Search over biaxial strain in the (0001) plane for a chosen basal-plane lattice thermal conductivity at 300 K of MgMoN2 (P6_3/mmc)

Target for MgMoN2 (P6_3/mmc): a basal-plane lattice thermal conductivity at 300 K of 87.08 W/(m K), within 2.00 W/(m K). I vary the biaxial strain in the (0001) plane and calculate each setting with PBEsol in VASP. Runs are possible at -2, -1, 0, +1 and +2 % only, so I have to work with those points.

At 0 % the first run gives 67.31 W/(m K). Too low, and the direction is unknown after one run. Second run at +1 %: 58.02 W/(m K). A straight line through the last two runs reaches the target at about -2.1 %. The nearest available setting is -2 %, which gives 85.88 W/(m K). That is inside the tolerance, and I need no further runs.

Table of all runs so far, in the order made:

```
strain (%)	basal-plane lattice thermal conductivity at 300 K (W/(m K))
0	67.31
1	58.02
-2	85.88
```